# Selecting one of the crystals of space group R3m that contain carbon by its density of states near the Fermi level

We search 14 crystals of space group R3m that contain carbon for a density of states near the Fermi level of 0.29 states/eV per atom, within 0.02 states/eV per atom. Each candidate is calculated in turn with LDA in the unnamed plane-wave code. Known values of the mean atomic mass for all candidates:

| candidate | mean atomic mass (u) |
|---|---|
| SiPb2C | 113.62 |
| SiGe2C | 46.34 |
| Hf3Ge2Sn2C3 | 95.42 |
| Nb2Si3Sn2C3 | 54.35 |
| Si3Ge3Sn2C2 | 56.36 |
| Si3Sn2Pb2C3 | 77.21 |
| Hf2Si3Sn2C3 | 71.47 |
| Zr2Si3Sn2C3 | 54.02 |
| TiTa3C3 | 89.54 |
| Ti2Sn2Pb3C3 | 99.08 |
| Nb3Ge2Sn2C3 | 69.74 |
| Si3Ge2Sn2C3 | 50.30 |
| Ti2Si3Sn2C3 | 45.34 |
| SiC | 20.05 |

The choice is guided by earlier results for crystals of space group R3m that contain carbon. In these, the density of states near the Fermi level is mostly higher where the mean atomic mass is higher. Si3Ge2Sn2C3 is calculated first. The density of states near the Fermi level is 0.17 states/eV per atom. Too low. Next is Nb3Ge2Sn2C3, whose mean atomic mass is higher at 69.74 u. The result is 0.69 states/eV per atom. Linear estimate: a mean atomic mass of about 54.79 u. Nearest candidate left: Nb2Si3Sn2C3, with 54.35 u. Result: 0.57 states/eV per atom. This is too high. A crystal with a lower mean atomic mass is next: Zr2Si3Sn2C3, with 54.02 u. It gives 0.29 states/eV per atom. This meets the target of 0.29 states/eV per atom. The search ends here.